# Which of the silicon-doped crystals has the substitution energy we need

Which of these 13 silicon-doped crystals has a substitution energy of 0.7 eV, to within 0.1 eV? We work through them one at a time with PBEsol in VASP.

For each candidate, the change in volume per atom is known from earlier calculations and is given in the following table.

| candidate | crystal structure | defect | change in volume (%) |
|---|---|---|---|
| Ga2AsP | R3m | Si-doped, cell of 32 atoms | -0.26 |
| Al2SbP | R3m | Si-doped, cell of 28 atoms | -2.17 |
| TiTaAl4 | Amm2 | Si-doped, cell of 36 atoms | -0.47 |
| InP | rock salt | Si-doped, cell of 32 atoms | 0.59 |
| Al5Ni2 | R-3m | Si-doped, cell of 28 atoms | -0.61 |
| GaAlP2 | P3m1 | Si-doped, cell of 36 atoms | 0.60 |
| GaBSb2 | R3m | Si-doped, cell of 28 atoms | -2.98 |
| AlN | P6_3/mmc | Si-doped, cell of 32 atoms | -0.09 |
| GaIn2As3 | P3m1 | Si-doped, cell of 36 atoms | -0.38 |
| PdIrGe | P4/nmm | Si-doped, cell of 24 atoms | -0.40 |
| HfNb2CN2 | P-3m1 | Si-doped, cell of 24 atoms | 4.78 |
| Ga2In3Sb3As2 | Cm | Si-doped, cell of 30 atoms | -0.67 |
| AlGaAsN | P3m1 | Si-doped, cell of 32 atoms | -0.23 |

Earlier results for silicon-doped crystals show that those with a larger change in volume per atom mostly have a higher substitution energy. We use this to guide the choice among the candidates.

We begin with Si-doped GaBSb2 and obtain -0.1 eV. The result is below the target. We move to a larger change in volume per atom and pick Si-doped Al2SbP (-2.17 %), which gives 0.6 eV. This is within the tolerance, so the search ends with this crystal after two runs.